Calculations with PBEsol in VASP are carried out at several settings of share of In replaced by Al in order to determine where the lattice parameter a of InAs (zinc blende) reaches 5.6876 Å, within 0.0200 Å. The set of admissible settings is restricted to 0, 25, 50, 75 and 100 %.

Starting at 25 %, the value obtained is 5.9814 Å. This is too high. Since a single run does not show in which direction to move, a second run is made at 0 %, giving 6.0926 Å. A straight line through the last two runs reaches the target at about 91 %. The nearest available setting is 100 %, which gives 5.6815 Å. This result is within the tolerance, and the search ends after three runs.